Search for a given minimum direct gap among crystals that contain tellurium

Which of 11 crystals that contain tellurium has a minimum direct gap of 1.0 eV, within 0.1 eV? Candidates are calculated one after another with evGW0@r2SCAN in VASP 6.6.1. Structural relaxation preceded these calculations and was done with HSE06. The mean atomic mass of each candidate is already known:

```
candidate	structure	mean atomic mass (u)
In2Ag2TeSe3	C2	101.24
Al2CuAsTe2	I-4m2	74.61
AgInTe2	I-42d	119.47
Al2Ag2TeSe3	C2	79.28
Mg2ZnCdTe4	Cm	92.10
ZnCu2SiTe4	I-42m	91.37
Mg4Te3S	Cm	64.01
Ge2Bi2Te5	Cm	133.47
ZnTe	P6_3mc	96.49
Ga2TeSe	Ima2	86.50
Ga2Ag2TeSe3	C2	89.96
```

Within crystals that contain tellurium, earlier results link a higher mean atomic mass to a smaller minimum direct gap in most cases, which guides the choice of candidates.

For ZnTe, the first candidate, the calculation gives 2.5 eV. Too high a value calls for a higher mean atomic mass. The candidate Ge2Bi2Te5, with 133.47 u, is calculated next and gives 0.6 eV. The last two points, taken on a straight line, suggest a mean atomic mass of about 125.68 u. The best remaining match is AgInTe2, with 119.47 u, and its result is 0.9 eV. This crystal matches the target of 1.0 eV and is the one that was looked for. The search ends after three runs.